This search runs through 16 crystals of three elements one at a time, calculating the density with RPBE in GPAW, until one gives 4.27 g/cm³ within 0.20 g/cm³. For each candidate, the mean atomic mass is known in advance. The table lists it.

\begin{tabular}{lrr}
\hline
candidate & structure & mean atomic mass (u) \\
\hline
LaMn2Si2 & I4/mmm & 60.99 \\
Al2SbAs & P-4m2 & 62.66 \\
TaWSi4 & P4/mmm & 79.52 \\
NiPtSi2 & P4mm & 77.49 \\
LaNbO4 & P-4m2 & 49.30 \\
Ge4Te3S & Pm-3m & 88.17 \\
GeSn3Pb2 & Imm2 & 140.53 \\
MgHgS2 & P-4m2 & 72.25 \\
TiSiO4 & Cmmm & 23.32 \\
Y3AlN4 & P-43m & 43.72 \\
ScBO3 & R-3c & 20.75 \\
Si6SnPb & R3m & 61.80 \\
SiGe3O8 & Pmm2 & 31.16 \\
SiGeO4 & F-43m & 27.45 \\
NaBiF4 & R-3m & 51.33 \\
Al2AsP & Ima2 & 39.96 \\
\hline
\end{tabular}

Previous results on crystals of three elements indicate that the density is mostly higher when the mean atomic mass is higher. This trend directs the search. The first candidate is LaMn2Si2. Its density comes out as 5.75 g/cm³. Since the value is above the target, the search moves to a lower mean atomic mass. Al2AsP, at 39.96 u, yields 2.93 g/cm³. Fitting a straight line to the last two points places the target near a mean atomic mass of 49.95 u. LaNbO4, with 49.30 u, is nearest among those left and yields 6.20 g/cm³. A straight line through the last two results puts the target at a mean atomic mass of about 43.79 u. Of the remaining candidates, Y3AlN4 comes nearest (43.72 u) and gives 4.40 g/cm³. With this result inside the tolerance, the crystal is identified and the search is complete after four runs.